For MgAl3B8 (Pmmm), the biaxial strain in the (001) plane is varied until the mean nearest-neighbour distance comes to 1.9409 Å, within 0.0020 Å. The calculations use PET-MAD-S 1.6 in UPET. Only the settings 0, +1.2, +2.4 and +3.6 % are available for runs.

A first calculation at +3.6 % yields 1.9652 Å. Stretching a crystal usually moves its atoms apart. With the value too high, +1.2 % is the next setting, and it yields 1.9458 Å. Moving further the same way, to 0 %, gives 1.9363 Å. The search ends without a match. Interpolating linearly between 0 % and +1.2 % puts 1.9409 Å near +0.6 %, but no available setting lies there. 0 % comes closest, at 1.9363 Å.